Calculations with PBEsol in VASP serve to determine the share of Re replaced by Os at which Re (hcp) reaches a lattice parameter c of 4.4461 Å, within 0.0070 Å. The accessible settings are limited to 0, 12.5, 50, 87.5 and 100 %, and no intermediate values can be run.

The search starts at 100 %, which gives 4.3074 Å. Because the opening run used the extreme setting and fell short of the target, the remaining options all lie on one side of it. Next in line is 87.5 %, with a result of 4.3144 Å.

The last step went the right way but not far enough, so the next run is at 50 %, further on. It gives 4.3480 Å. A run further on, at 0 %, follows because the last step went the right way but stopped short. It gives 4.4442 Å. This is within the tolerance of the target, and the search ends.